We search 11 crystals of space group Fm-3m that contain oxygen for one with a density of 6.549 g/cm³, give or take 0.100 g/cm³, running PBEsol in GPAW for one candidate at a time.

We already have the mean atomic mass of each candidate, listed here:

```
candidate  mean atomic mass (u)
Sr2SnPbO6                 59.71
CaTi2SnO6                 35.05
SrRu2PbO6                 59.30
V2GePbO6                  47.77
ZrRuPb2O6                 70.27
SrTi2PbO6                 48.65
Ba2NbSnO6                 58.23
Ba2TiNbO6                 51.14
Na2NbBiO6                 44.39
BaSn2PbO6                 67.79
Sr2ZnTeO6                 46.42
```

Earlier results for crystals of space group Fm-3m that contain oxygen show that those with a higher mean atomic mass mostly have a higher density. This guides the choice of candidates.

Na2NbBiO6 goes first, with a density of 5.657 g/cm³. Too low. We pick Ba2TiNbO6 with a higher mean atomic mass of 51.14 u and obtain 6.491 g/cm³. This crystal is the one the search looks for, so it stops here.